# On locating a prescribed density among crystals that contain oxygen

The aim is to identify, among 12 crystals that contain oxygen, one with a density of 4.30 g/cm³ within 0.10 g/cm³. The candidates are calculated one after the other with BLYP+U in VASP 6.6.1. The mean atomic mass of each candidate is already known and is listed in the table below.

```
candidate,structure,mean atomic mass (u)
Li2TaVO6,P4/m,34.2
ReO3,ReO3 type,58.6
TiAl3O6,R3,22.5
MoO3,ReO3 type,36.0
TiAlO3,R3c,24.6
Ti2O3,R-3c,28.7
Li2TaNbO6,P4/m,38.4
WO3,ReO3 type,58.0
Li2TaSbO6,P4/m,41.3
Hf4C3O,Cmmm,95.7
Li2TaAsO6,P4/m,36.6
Al2O3,R-3c,20.4
```

Among crystals that contain oxygen, earlier results indicate that the density is mostly higher where the mean atomic mass is higher. The candidates are selected with this in mind.

As the first candidate, Li2TaAsO6 is taken. Its density comes out as 5.62 g/cm³. This result is too high, so a crystal with a lower mean atomic mass is taken next: TiAl3O6, with a mean atomic mass of 22.5 u. It gives 3.90 g/cm³. From a straight line through the two most recent results, a mean atomic mass of about 25.8 u is expected to meet the target. The next candidate is TiAlO3, whose mean atomic mass of 24.6 u comes closest, and the result is 4.03 g/cm³. A crystal with a higher mean atomic mass is needed because the last value is too low. The choice falls on Ti2O3 (mean atomic mass 28.7 u), which gives 4.26 g/cm³. With this, the crystal that was sought has been found.